The 10 candidates are crystals that contain hafnium, and the aim is a density of 6.576 g/cm³ within 0.300 g/cm³. Calculations use r2SCAN in VASP, one candidate per run. Each candidate's mean atomic mass is known from the start. The values are as follows.

| candidate | structure | mean atomic mass (u) |
|---|---|---|
| ZrHfO4 | Pmn2_1 | 56 |
| ZrHfCo4Si4 | P4/mmm | 62 |
| HfAl | WC type | 103 |
| Sr3HfSn2O9 | P4/mmm | 55 |
| HfAg3 | Cu3Au type | 126 |
| HfSiC2 | R3m | 58 |
| HfTi3O8 | Pm | 38 |
| HfH2 | I4/mmm | 60 |
| HfTi2MoSi4 | Pmm2 | 60 |
| BaHfP2O8 | P-3m1 | 42 |

Among crystals that contain hafnium, a higher mean atomic mass has mostly gone with a higher density in earlier results. The choice is guided by this.

1. First candidate: HfH2. Result: 11.673 g/cm³.
2. The result is too high, so a crystal with a lower mean atomic mass is taken next: HfTi3O8, with 38 u. It gives 3.550 g/cm³.
3. From a straight line through the two latest results, a mean atomic mass of about 46 u is expected to meet the target. BaHfP2O8, with 42 u, is nearest among the remaining ones. Result: 4.700 g/cm³.
4. To bring the result up, HfSiC2 is calculated next, with a higher mean atomic mass of 58 u. It gives 7.308 g/cm³.
5. A straight line through the last two points meets the target at a mean atomic mass of about 54 u. Sr3HfSn2O9 is taken as nearest, at 55 u, and gives 6.705 g/cm³.

This crystal is the one sought, and the search ends.